Here it is shown how the biaxial strain in the (001) plane can be found at which the minimum direct gap of ZnS (zinc blende) equals 3.39 eV to within 0.01 eV. Each run is a calculation with G0W0@PBE in VASP. A different method, PBEsol, had been used to relax the crystal structures before these calculations were made. It should be kept in mind that runs are possible at 0, +0.8, +1.6 and +2.4 % and at no other settings.

First, the calculation is run at +2.4 %, giving 3.17 eV. The search was started at an extreme setting, and the result came out too low. Only one direction is left open. With +0.8 %, the next run yields 3.31 eV.

By a linear estimate through the last two points, about -0.11 % would be needed. The run is therefore made at 0 %, the nearest available setting, and gives 3.39 eV. The result is close enough to the target, 3.39 eV, and no further runs are needed. In total, three runs were made.